The aim here is to find the strain along [0001] under uniaxial stress at which the volume per atom of ZrPtS4 (P3m1) reaches 20.22 Å³, within 0.02 Å³. This is done with calculations using PBE+D3(BJ) in VASP 6.6.1. Calculations can only be carried out at the following settings: -0.8, 0, +0.8 and +1.6 %.

A first run is made at 0 %, and it gives 20.36 Å³.

The current result is too high. From physics it is known that stretching a crystal usually gives it more volume. Following this, the next run used -0.8 % and gave 20.23 Å³. The result is within the tolerance, so the search is complete after two runs.